We look for a crystal with a Young's modulus of 49.1 GPa, within 2.0 GPa. There are 10 crystals of space group P3m1 to choose from. Each candidate is calculated on its own, with SevenNet-l3i5+D3(BJ) in SevenNet.

For each candidate, the volume per atom is known from earlier work. Here are the values.

| candidate | volume per atom (Å³) |
|---|---|
| HfSiC2 | 13.290 |
| TiSnSe2S2 | 22.159 |
| Zr2Se3S | 24.013 |
| Ba2Sr3Ta2Nb2O15 | 13.966 |
| Zn3In2Te6 | 30.788 |
| BeCd3Te2Se2 | 28.424 |
| Zn2PBr | 23.439 |
| Sr2I3Br | 41.974 |
| Cd3Hg3Se5S | 28.608 |
| HfSnSe3S | 24.547 |

Among crystals of space group P3m1, the Young's modulus is mostly lower where the volume per atom is larger. This is known from earlier results. We choose candidates with it in mind.

1. For BeCd3Te2Se2, the first candidate, the Young's modulus is 35.5 GPa.
2. Too low. We move to a smaller volume per atom and choose HfSnSe3S, whose volume per atom is 24.547 Å³. The result is 48.4 GPa.

This matches the target of 49.1 GPa. The search ends here.